Here, 12 crystals of space group Cm are candidates for a band gap of 1.105 eV, with a tolerance of 0.060 eV. Their band gaps are calculated singly with BLYP, run in Quantum ESPRESSO, until one fits. The atomic positions and cell shapes come from a prior relaxation at the PBEsol level. Each candidate's mean atomic mass is known from the outset and appears in the table below.

| candidate | mean atomic mass (u) |
|---|---|
| Ba3CdSiGe4 | 94 |
| ScGa2In3N6 | 51 |
| Al2Ga3P5 | 42 |
| SiGe3Sn2N8 | 43 |
| MgZn2Cd3O6 | 49 |
| In6SbAs4P | 95 |
| Ge3SnTe4 | 106 |
| Ba2SrCdSiGe4 | 88 |
| Hf2SiGe3N8 | 51 |
| Sr3CdSiGe4 | 77 |
| Al6SbAs4P | 51 |
| Ge3SnSe4 | 82 |

In crystals of space group Cm, as earlier calculations show, a higher mean atomic mass mostly coincides with a smaller band gap. The search takes this tendency as its guide.

The search starts with Ge3SnSe4, which gives 0.192 eV.

The last result lies below the target, which points to a crystal with a lower mean atomic mass. MgZn2Cd3O6, at 49 u, produces 0.633 eV.

Too low, then. Moving to a lower mean atomic mass leads to Al2Ga3P5 (42 u), for which the calculation returns 1.697 eV.

Linear estimation gives a mean atomic mass of about 46 u for the target. Among the candidates left, SiGe3Sn2N8 lies nearest at 43 u, and its result is 1.183 eV.

The search ends without a candidate to propose. Its guiding rule and the values computed so far narrow the mean atomic mass of the desired crystal to the range from 43 u to 49 u, and no candidate left untried falls inside it. Of the crystals examined, SiGe3Sn2N8 came closest, at 1.183 eV.